We search 11 crystals that contain zinc for a shear modulus of 39 GPa, within 2 GPa. Each candidate needs its own calculation. These use MACE-MPA-0 in MACE. The volume per atom of each candidate was calculated earlier. The next table gives these values.

```
candidate          volume per atom (Å³)
Mg2Zn5CdO8 (Cm)                    12.9
Ba2ZnHgO4 (P2)                     19.3
MgZnCu2O4 (Pmmm)                    9.7
ZnSiH2O4 (Pm)                       7.8
Mg2ZnCdS2O2 (Pm)                   17.7
MgZnCd2O4 (Cm)                     14.6
ZnBe10CdO12 (P1)                    8.2
Zn5Cd2O7 (R3m)                     13.6
ZnAl4CdO8 (C2/m)                   10.4
MgZn4Cd3O8 (P3m1)                  14.0
Zn3GeO4 (P4/mmm)                   11.2
```

For crystals that contain zinc, earlier results link two properties. A larger volume per atom mostly comes with a lower shear modulus. We pick candidates with this in mind.

We begin with Mg2ZnCdS2O2, which gives 27 GPa. The result is below the target. The next candidate should have a smaller volume per atom. We take MgZnCd2O4, whose volume per atom is 14.6 Å³. It gives 27 GPa. Too low. We move to a smaller volume per atom and choose Mg2Zn5CdO8 (12.9 Å³). The result is 35 GPa. The last two results give a linear estimate. The target should lie at a volume per atom of about 12.1 Å³. Among those left, Zn3GeO4 is closest at 11.2 Å³. It yields 39 GPa. This is the crystal we were looking for. The search stops here.